The task is to find which of 14 crystals that contain iodine has a minimum direct gap of 1.9 eV, within 0.1 eV. The minimum direct gap is calculated for one candidate at a time, with PBEsol in SIESTA.

Earlier calculations supply the formation energy. The table gives it for every candidate.

```
candidate    structure  formation energy (eV/atom)
K2IBrO6             Cm                       -0.98
K3IO             Pm-3m                       -1.46
Cs3RbIBrCl2     P4/mmm                       -2.09
Zn2PI             P3m1                       -0.28
KIO3            P2_1/m                       -0.86
CsRbSr2I6       P4/mmm                       -1.95
CsRbPb2I6       P4/mmm                       -1.27
RbICl2            R-3m                       -1.38
KLiI2O8           R-3m                       -0.47
Cs2IBrO6            Cm                       -1.02
Cs3RbI3Cl         R-3m                       -1.97
CsRbHfI6         F-43m                       -1.58
CsCuICl         P4/mmm                       -0.64
NaAg3I4          P-43m                       -0.62
```

The candidates are crystals that contain iodine. For such crystals that contain iodine, earlier results link a higher formation energy with a smaller minimum direct gap in most cases. The choice relies on this link.

K3IO is calculated first. Its minimum direct gap is 1.1 eV. This lies below the target. The search moves to a lower formation energy. The candidate is CsRbSr2I6 (-1.95 eV/atom), and it gives 3.8 eV. A linear estimate from the last two results points to a formation energy near -1.61 eV/atom. The closest candidate left is CsRbHfI6, with -1.58 eV/atom. Its result is 1.9 eV. This is the crystal sought. The search is complete.